Calculations with PBE, performed in VASP 6.6.1, are used to determine the pressure at which BaMgSe2 (R-3m) attains a lattice parameter a of 4.25 Å, within 0.01 Å. No settings other than 0, 2, 4 and 6 GPa are accessible to calculation.

Starting at 0 GPa, the calculation gives 4.31 Å. At this stage the result was too high. It is known that pressure usually shortens the lattice parameters. Accordingly, the search moved to 4 GPa, where the calculated value was 4.20 Å. A straight line through the last two runs reaches the target at about 2.2 GPa. The nearest available setting, 2 GPa, gives 4.25 Å. As this is within the tolerance of the target value, no further runs were made. The search required three runs.